## Exercise: matching a shear modulus within a set of crystals of space group Cm

We are given 12 crystals of space group Cm and need one with a shear modulus of 105.18 GPa, to within 5.00 GPa. Candidates are calculated one by one using PET-MAD-S 1.6 in UPET. Before starting, we collect the mean nearest-neighbour distance of each candidate from earlier calculations in a table.

```
candidate    mean nearest-neighbour distance (Å)
Si3PbC4                                     1.93
GaIn5Sb3As3                                 2.66
Zr2W3MoN6                                   2.19
Al5SbAs3P                                   2.45
HfTi5CN5                                    2.11
TiRuCN                                      2.02
Zn3HgTe2Se2                                 2.56
AlIn2B3As6                                  2.20
Cd4TeS3                                     2.58
Zr5HfN6                                     2.27
Al3Ga2InPN5                                 1.97
GaIn4BN6                                    1.87
```

To guide the choice, we use a trend from earlier results for crystals of space group Cm: those with a larger mean nearest-neighbour distance mostly have a lower shear modulus. We begin with Si3PbC4 and obtain 126.20 GPa. To bring the result down, the search picks a crystal with a larger mean nearest-neighbour distance: TiRuCN (2.02 Å). It gives 105.46 GPa. With this crystal the search ends after two runs.